Among 9 crystals of three elements, I look for one whose formation energy is -0.3233 eV/atom within 0.0300 eV/atom. Each candidate gets its own LDA calculation in Quantum ESPRESSO.

I list below the known mean nearest-neighbour distance of the candidates, as obtained in earlier calculations.

\begin{tabular}{lr}
\hline
candidate & mean nearest-neighbour distance (Å) \\
\hline
TaNbSi2 (Pmmm) & 2.564 \\
Sn2AsI (R-3m) & 2.969 \\
ZrHf3N4 (Imm2) & 2.233 \\
ZrAgIr4 (F-43m) & 2.709 \\
TaGaNi2 (Heusler) & 2.534 \\
Ga4AsP3 (Amm2) & 2.344 \\
HfGaPd2 (Heusler) & 2.720 \\
Hf2TaC3 (P-3m1) & 2.247 \\
Si2GeN4 (Pm) & 1.738 \\
\hline
\end{tabular}

Earlier results for crystals of three elements show that those with a larger mean nearest-neighbour distance mostly have a higher formation energy. I use this to choose the next candidate.

1. The search begins with Si2GeN4. Its formation energy is -1.1039 eV/atom.
2. Since this falls short, the next candidate should have a larger mean nearest-neighbour distance. I choose ZrHf3N4, at 2.233 Å, and get -2.1556 eV/atom.
3. With ZrHf3N4 the result went the wrong way, which shows that the mean nearest-neighbour distance is not the only factor. I carry on. Since the value is too low, the next crystal should have a larger mean nearest-neighbour distance. The choice is Sn2AsI, at 2.969 Å, and it yields -0.3242 eV/atom.

With this crystal the search is complete after three runs.